Which of 9 films that contain aluminium has an ionisation energy of 4.910 eV, within 0.090 eV? To answer this, I calculated the ionisation energy of one candidate after another with SCAN in VASP. I took the geometries from a prior relaxation with PBE.

The table below gives the band gap of every candidate, taken from earlier calculations.

```
candidate,crystal structure,film,band gap (eV)
AlGaPN(11-20),P3m1,7.0 Å,1.810
InAlSb2(11-20),R3m,9.1 Å,0.976
Al2O3(100),C2/m,17.4 Å,4.947
Al2SbAs(11-20),R3m,6.3 Å,0.246
AlGa2As2P(010),Imm2,4.0 Å,1.999
Sc3AlN4(11-20),R-3m,6.3 Å,1.523
Al2Ga3Sb2As3(100),I-4m2,8.4 Å,0.865
AlGa3O6(100),–,"12 Å, Al at the surface",2.887
AlB2N3(100),I-4m2,8.2 Å,1.867
```

For films that contain aluminium, earlier calculations show that the ionisation energy mostly rises with the band gap: a larger band gap usually comes with a higher ionisation energy. This guided my choice. The ionisation energy of Al2O3(100), the first candidate, is 7.207 eV. Because this is too high, I picked AlGa2As2P(010) next, with a smaller band gap (1.999 eV). The calculation yields 5.527 eV. A straight line through the last two results puts the target at a band gap of about 0.916 eV. Of the remaining candidates, Al2Ga3Sb2As3(100) comes nearest (0.865 eV), and it gives 4.968 eV. This crystal is therefore the one I was looking for.